### Strain along [110] under uniaxial stress needed for a target volume per atom in SiC (zinc blende)

At which strain along [110] under uniaxial stress does SiC (zinc blende) have a volume per atom of 10.314 Å³, within 0.020 Å³? To be answered by PBEsol calculations in GPAW 26.7.0. Runs are available only at -2.4, -1.2, 0, +1.2 and +2.4 %.

First run at 0 % gives 10.392 Å³. The result is too high, and stretching a crystal usually gives it more volume. That points to −2.4 %, which was run next and gives 10.219 Å³. From a linear fit to the last two runs, target near −1.1 %. Closest setting −1.2 % gives 10.306 Å³. The result is close enough to 10.314 Å³. Search ends.